Calculations with PW91 in VASP 6.6.1 are used to identify which of 15 crystals that contain rhodium has a density of 11.12 g/cm³, within 0.20 g/cm³. The candidates are treated one at a time. The following table gives the mean atomic mass of every candidate, which is known in advance.

| candidate | mean atomic mass (u) |
|---|---|
| LiRhO2 (R-3m) | 35.5 |
| RhGe (CsCl type) | 87.8 |
| Ni2AgRh (P3m1) | 82.0 |
| VRh3 (Cu3Au type) | 89.9 |
| CoRh (R-3m) | 80.9 |
| Al2Rh (P4/mmm) | 52.3 |
| Al4NiRhRu2 (R-3m) | 59.0 |
| TiAl2Rh (P4/mmm) | 51.2 |
| Co2AgRh (P3m1) | 82.2 |
| CoRh (P-3m1) | 80.9 |
| CoRh (CsCl type) | 80.9 |
| LiGa2Rh (Heusler) | 62.3 |
| AgRhRu2 (P3m1) | 103.2 |
| CrRh3 (Cu3Au type) | 90.2 |
| TaAl2Rh (P4/mmm) | 84.5 |

The choice is guided by earlier results for crystals that contain rhodium, in which those with a higher mean atomic mass mostly also have a higher density.

The first crystal calculated is Ni2AgRh, with the result 10.00 g/cm³.

With the value too low, VRh3 is chosen next for its higher mean atomic mass of 89.9 u. Its result is 10.85 g/cm³.

A straight line through the last two results puts the target at a mean atomic mass of about 92.4 u. Of the remaining candidates, CrRh3 comes nearest (90.2 u), and it gives 11.02 g/cm³.

The result matches the target of 11.12 g/cm³, so this is the crystal that was looked for.